**The density of GaIn2Te2Se (Immm) as a function of pressure**

At which pressure does the density of GaIn2Te2Se (Immm) reach 6.61 g/cm³, within 0.02 g/cm³? I answer this question with calculations using r2SCAN in VASP 6.6.1. Calculations are available only at the following settings: 0, 1, 2 and 3 GPa.

The first run, at 0 GPa, gives 6.47 g/cm³.

The value so far is too low. Since pressure raises the density, I move to 2 GPa, which gives 6.71 g/cm³.

The straight line through the previous two results meets the target near 1.2 GPa. I chose 1 GPa as the closest setting and obtained 6.60 g/cm³.

That is close enough to 6.61 g/cm³, and the search is complete.